Finding a crystal with a wanted density of states near the Fermi level among crystals that contain nickel

This search goes through 10 crystals that contain nickel to find one with a density of states near the Fermi level of 0.62 states/eV per atom, within 0.03 states/eV per atom. The density of states near the Fermi level is calculated with r2SCAN in Quantum ESPRESSO 7.5, one candidate at a time. As a preparation step, all crystal structures were relaxed with PBEsol. The following table shows the mean atomic mass of each candidate, known in advance.

```json
[
  {"candidate": "NiSi", "structure": "zinc blende", "mean atomic mass (u)": 43},
  {"candidate": "FeNiPt2", "structure": "Pmmm", "mean atomic mass (u)": 126},
  {"candidate": "Co2NiSi6", "structure": "P-3m1", "mean atomic mass (u)": 38},
  {"candidate": "Fe3NiN", "structure": "Pm-3m", "mean atomic mass (u)": 48},
  {"candidate": "CoNiSi2", "structure": "P2_1", "mean atomic mass (u)": 43},
  {"candidate": "MnNi6Pt", "structure": "P4/mmm", "mean atomic mass (u)": 75},
  {"candidate": "V2Ni", "structure": "antifluorite", "mean atomic mass (u)": 54},
  {"candidate": "NbCoNiRu", "structure": "Pmmm", "mean atomic mass (u)": 78},
  {"candidate": "Mn3NiP", "structure": "P4/mmm", "mean atomic mass (u)": 51},
  {"candidate": "Fe4Ni2PdPt", "structure": "Pmm2", "mean atomic mass (u)": 80}
]
```

Earlier results for crystals that contain nickel show that those with a higher mean atomic mass mostly have a higher density of states near the Fermi level. We can use this to guide the choice. Starting with FeNiPt2, the calculation yields 0.83 states/eV per atom. Because the result is too high, we choose Fe4Ni2PdPt, whose mean atomic mass of 80 u is lower. Its result is 0.61 states/eV per atom. This is the crystal we were looking for, so the search is finished.